Calculations with PBE in GPAW are used to determine the pressure at which MgZn2SnO4 (C2/m) has a lattice parameter a of 10.075 Å, within 0.010 Å. Runs can be carried out at 0, 4, 8 and 12 GPa, and at no other settings.

The search begins at 0 GPa, where the result is 10.270 Å. Given that pressure usually shortens the lattice parameters, and that the present value is too high, the setting 8 GPa follows. Its result is 10.074 Å. With 10.074 Å at 8 GPa, the target of 10.075 Å is met, and two runs were needed. By interpolation between the runs, the value of exactly 10.075 Å corresponds to about 7.96 GPa.